### Search over biaxial strain in the (001) plane for a target band gap in BaCu2O2 (I4_1/amd)

Calculations with optB88-vdW in SIESTA 5.4.2 determine at which biaxial strain in the (001) plane the band gap of BaCu2O2 (I4_1/amd) comes to 1.391 eV within 0.010 eV. The available settings are limited to 0, +1, +2 and +3 %.

Our starting point is 0 %, with a result of 1.642 eV.

Since the first run starts from the edge of the range and gives too high a value, the search can only move one way. The run with +1 % follows and gives 1.553 eV.

A straight line through the last two runs reaches the target at about +2.8 %. The nearest available setting is +3 %, which gives 1.387 eV.

This value is within the tolerance, which ends the search.